Finding the right biaxial strain in the (0001) plane for a target maximum zone-centre phonon frequency without LO shift of CrCuS2 (R3m)

Using r2SCAN in VASP 6.6.1, we search for the biaxial strain in the (0001) plane that gives CrCuS2 (R3m) a maximum zone-centre phonon frequency without LO shift of 399.53 cm⁻¹, within a tolerance of 0.70 cm⁻¹. In this set of calculations, runs are possible at 0, +1, +2 and +3 % and nowhere in between.

The first run, at 0 %, gives 408.67 cm⁻¹. We started at the edge of the range and landed too high. From here the search can only go one way, so we try +1 %. This gives 403.92 cm⁻¹. Drawing a straight line through the last two results, we expect the target at about +1.9 %. At +2 %, the nearest setting we can use, the result is 399.49 cm⁻¹. This lands close enough to 399.53 cm⁻¹, and we stop.